The target is a minimum direct gap of 2.01 eV for ZnS (R3m), to within 0.01 eV. Runs with PBEsol in VASP at different values of the strain along [11-20] under uniaxial stress are used to locate it. Only the settings 0, +1.2, +2.4 and +3.6 % were available for the runs.

Starting at +1.2 %, we obtain 2.10 eV.

The value is above the target. Since one run alone does not indicate the direction, we try +2.4 %, which gives 2.05 eV.

From a straight line through the latest two values, the target falls at roughly +3.4 %. Running the nearest setting, +3.6 %, gives 2.01 eV.

The search is therefore complete after three runs.